## Matching a desired mean nearest-neighbour distance within crystals of three elements

The aim is to find, among 9 crystals of three elements, a crystal whose mean nearest-neighbour distance is 2.207 Å within 0.020 Å. Each candidate is calculated in turn with PBEsol in Quantum ESPRESSO 7.5.

For all candidates, the mean atomic mass is known in advance, as listed below.

```
candidate	structure	mean atomic mass (u)
Si2GeO6	C2	25.0
MgSc2Se4	spinel	61.4
Fe4Co3Ni	P4/mmm	57.4
YSc2N3	I4/mmm	36.8
CoPd2Si6	P-3m1	48.9
KCu3S2	C2/m	49.0
Na3CrF6	P-31c	23.5
AlIn4As5	R3m	86.1
RbKBi4	I-4m2	160.1
```

For crystals of three elements, earlier results link the mean atomic mass to the mean nearest-neighbour distance. Those with a higher mean atomic mass mostly have a larger mean nearest-neighbour distance. The search makes use of this trend. The first calculation, for AlIn4As5, gives 2.578 Å. The value lies above the target. The next choice is Fe4Co3Ni, with a lower mean atomic mass of 57.4 u. It gives 2.422 Å. This result is too high, so the next candidate should have a lower mean atomic mass. It is YSc2N3, with a mean atomic mass of 36.8 u, and gives 2.210 Å. The result agrees with the target of 2.207 Å within the tolerance. This crystal is the one looked for.